Tuning the surface energy of TiNiSi (Pnma) by thickness of a film with (001) faces

The thickness of a film with (001) faces required for TiNiSi (Pnma) to have a surface energy of 3.083 J/m², within a tolerance of 0.002 J/m², is found through a series of PBEsol calculations in SIESTA 5.4.2. Calculations are available only at the settings 3.5, 7, 10.4 and 13.9 Å.

Starting at 7 Å, the calculation returns 3.045 J/m². The value is below the target, but one result cannot show how the setting should change. A second run at 13.9 Å gives 3.089 J/m². As 7 Å and 13.9 Å give results on either side of the target, the next setting is 10.4 Å. It yields 3.084 J/m². This is within the tolerance, and the search ends after three runs.